# Finding the thickness of a hydrogen-capped film with (10-10) faces that gives SiGe (wurtzite) a target electron affinity

The goal is the thickness of a hydrogen-capped film with (10-10) faces that brings the electron affinity of SiGe (wurtzite) to 3.64 eV, within 0.01 eV. We calculate with PBEsol in GPAW. For this question, the data set offers runs at 6.8, 10.1, 13.5 and 16.9 Å and nowhere else.

The first run, at 16.9 Å, gives 3.72 eV. A value that is too high at the outermost setting leaves only one direction open. The search therefore tries 13.5 Å next and obtains 3.69 eV. We keep the direction and extend the step to 10.1 Å, which returns 3.64 eV. This lies within the tolerance, so the search stops.